Step by step: reaching a chosen mean nearest-neighbour distance in ScVSbP (P6_3mc) by changing the pressure

Our question is simple to state: what pressure brings the mean nearest-neighbour distance of ScVSbP (P6_3mc) to 2.4222 Å, to within 0.0050 Å? Calculations with PBE in CP2K will tell us. Runs are available at 0, 5, 10, 15 and 20 GPa and at no other settings.

A first calculation at 0 GPa yields 2.5272 Å. The result is too high, and pressure usually brings the atoms closer together. Following that, we choose 5 GPa for the next run and obtain 2.4940 Å. A straight line through the last two runs reaches the target at about 15.8 GPa. The nearest available setting is 15 GPa, which gives 2.4414 Å. A linear estimate from the last two runs points to about 18.7 GPa. The nearest setting available is 20 GPa, and there the result is 2.4197 Å. That result is close enough to 2.4222 Å, and we can stop.